At which biaxial strain in the (001) plane does InCu7O4 (C2/m) attain a minimum direct gap of 0.574 eV, to within 0.004 eV? This was determined from PBEsol calculations performed with VASP. Calculations are available only at the following settings: 0, +0.75, +1.5 and +2.25 %.

The first setting, 0 %, gives a value of 0.475 eV.
The first run used the extreme setting and returned a value that was too low. This left settings on a single side of it, of which +1.5 % was tried next. The result was 0.562 eV.
Since the last step was in the correct direction but insufficient, we continued to +2.25 %, which gives 0.573 eV.
This lies within the tolerance of the target value, and the search therefore stops here.